The transverse strain of AlInCdO4 (R3m) is to be brought to -0.365 %, within 0.080 %, by choosing the strain along [0001] under uniaxial stress. PBE calculations in VASP 6.6.1 are used. Runs can be made at -2, -1, +1 and +2 % only.

A first calculation at -1 % yields 0.386 %. The last result was too high. In general, a crystal that is stretched in one direction usually shrinks across it. This led to +1 % as the next setting, with a result of -0.366 %. The result lies within the tolerance. No further runs were needed.